A search for a given in-plane Young's modulus among single layers

We search 13 single layers for an in-plane Young's modulus of 51.23 N/m, within 3.00 N/m, using PBEsol calculations in the unnamed plane-wave code, one candidate after another. Before starting, look at the mean nearest-neighbour distance of the candidates, which earlier calculations provide:

| candidate | mean nearest-neighbour distance (Å) |
|---|---|
| ZrHf2S6 | 2.532 |
| Bi2TeSeS | 2.879 |
| ZrTeSe | 2.737 |
| BaSnO2 | 2.232 |
| Ga3In3Te2SeS3 | 2.524 |
| CdBr2 | 2.768 |
| HfTiTe4 | 2.782 |
| Ga4In2Te2Se3S | 2.473 |
| HfTeSe | 2.721 |
| MgTiO3 | 1.904 |
| SnPbSeS | 2.657 |
| NbWSe4 | 2.536 |
| BaIF | 2.935 |

To pick the next candidate, we use a trend seen in earlier results for single layers: a larger mean nearest-neighbour distance mostly comes with a lower in-plane Young's modulus.

The search begins with Ga3In3Te2SeS3, whose in-plane Young's modulus is 59.91 N/m.

That is too high, so the next candidate should have a larger mean nearest-neighbour distance: SnPbSeS, with 2.657 Å. It gives 52.02 N/m.

That is within the tolerance, so this crystal is the answer, found after two runs.